The question is which of 16 crystals that contain hafnium has a minimum direct gap of 6.54 eV, to within 0.20 eV. We answer it with HSE06@PBE calculations in GPAW, one candidate at a time. All crystal structures are relaxed beforehand with PBE.

The following table gives the mean atomic mass of each candidate, available before the search.

<table>
<tr><th>candidate</th><th>mean atomic mass (u)</th></tr>
<tr><td>ZrHfO4 (C2/m)</td><td>56</td></tr>
<tr><td>HfAl2CdO6 (P-3m1)</td><td>44</td></tr>
<tr><td>HfAu2S3 (Cc)</td><td>111</td></tr>
<tr><td>MgHfAl2O6 (Imm2)</td><td>35</td></tr>
<tr><td>ZrHfGeSnO6 (R3m)</td><td>56</td></tr>
<tr><td>Hf2S3O (P2_1)</td><td>78</td></tr>
<tr><td>HfAg2WS6 (R3)</td><td>77</td></tr>
<tr><td>HfO2 (rutile)</td><td>70</td></tr>
<tr><td>HfSiGe2N4O2 (P1)</td><td>44</td></tr>
<tr><td>HfPtSi (half-Heusler)</td><td>134</td></tr>
<tr><td>HfSO (P2_13)</td><td>76</td></tr>
<tr><td>MgHf2O5 (Cmcm)</td><td>58</td></tr>
<tr><td>HfTl2As2S6 (P-3)</td><td>84</td></tr>
<tr><td>ZrHfO4 (P2/c)</td><td>56</td></tr>
<tr><td>HfSi3O8 (P2)</td><td>33</td></tr>
<tr><td>HfCd2PbO6 (I4/m)</td><td>71</td></tr>
</table>

We rely on earlier results for crystals that contain hafnium, in which a higher mean atomic mass mostly accompanies a smaller minimum direct gap, to select among the candidates.

The first candidate, Hf2S3O, gives 2.59 eV. To bring the value up, we select HfSi3O8, whose mean atomic mass of 33 u is lower, and obtain 6.73 eV. This crystal therefore matches the target of 6.54 eV, and the search stops after two runs.